Aim: find the biaxial strain in the (010) plane at which Si3Ge2SnC2 (Pm) has a density of 4.601 g/cm³ (tolerance 0.010 g/cm³). Method: r2SCAN, run in VASP. Possible settings for the runs: -1.6, -0.8, 0, +0.8 and +1.6 % only.

The first calculation, at 0 %, comes out at 4.654 g/cm³. As the value is too high and stretching a crystal usually lowers its density, the search moves to +0.8 %. This gives 4.597 g/cm³. That meets the target of 4.601 g/cm³ within tolerance. No further runs needed.